Goal: a shear modulus of 15.7 GPa, within 2.0 GPa, among 10 crystals of space group Im-3. The shear modulus comes from PET-OMat-S calculations in UPET, one candidate at a time.

For each candidate, the table below lists the formation energy from earlier calculations.

| candidate | formation energy (eV/atom) |
|---|---|
| NaNi4Sb12 | -0.1648 |
| Ga12W | 0.0266 |
| TaAl12 | -0.0704 |
| Ga12Mo | -0.0253 |
| NbAl12 | -0.0937 |
| LuFe4P12 | -0.5921 |
| TiGa12 | -0.0802 |
| NaCo4Sb12 | -0.1892 |
| NbGa12 | -0.0473 |
| CaCu4Sb12 | -0.0223 |

Earlier results for crystals of space group Im-3 show that those with a higher formation energy mostly have a lower shear modulus. This guides the choice of the next candidate. First candidate: Ga12Mo, with a shear modulus of 9.1 GPa. Since the value is too low, a lower formation energy is needed. TaAl12 has -0.0704 eV/atom and gives 35.1 GPa. A straight line through the last two results puts the target at a formation energy of about -0.0367 eV/atom. Of those left, NbGa12 comes nearest (-0.0473 eV/atom). It gives 16.4 GPa. This is the crystal that was looked for, so the search ends here.